The volume per atom of TaCr2 (P6_3/mmc) is to be brought to 14.037 Å³, within 0.030 Å³, by varying the biaxial strain in the (11-20) plane. Each run is a PBE calculation in VASP 6.6.1. Only the settings -1.2, 0, +1.2 and +2.4 % are available for runs.

A first run at +2.4 % yields 14.217 Å³.

The result so far is too high. As stretching a crystal usually gives it more volume, the search moves to +1.2 %, which yields 14.051 Å³. The result is close enough to 14.037 Å³, and the search is complete after two runs.